One candidate at a time, the band gap is calculated with WC in PySCF until one of 10 crystals that contain tin gives 3.060 eV within 0.100 eV. The crystal structures were relaxed beforehand with PBEsol.

Candidates with their known mean atomic mass:

```
candidate	mean atomic mass (u)
TaAlSn2O6 (P4/mmm)	54.1
Si4GeSn (Imm2)	50.6
SnPbSe2 (P4/mmm)	121.0
ZrSnS4 (I-4)	56.4
SnSiO4 (C222_1)	35.1
Ta3Sn (Pm-3n)	165.4
SnPbSeS (P3m1)	109.2
SnPbTeS (Cm)	121.4
TiSnO3 (P4mm)	42.9
Si2GeSnO8 (C2)	31.3
```

Guide for the search: in crystals that contain tin, earlier results pair a higher mean atomic mass mostly with a smaller band gap.

The first candidate, Si2GeSnO8, gives 3.384 eV. A higher mean atomic mass should lower the result. Candidate TiSnO3 (42.9 u) gives 0.848 eV. The last two results, joined by a straight line, place the target near a mean atomic mass of 32.8 u. Of the remaining candidates, SnSiO4 (35.1 u) is closest. Result 3.046 eV. The target was 3.060 eV, and this crystal meets it. Search stopped after three runs.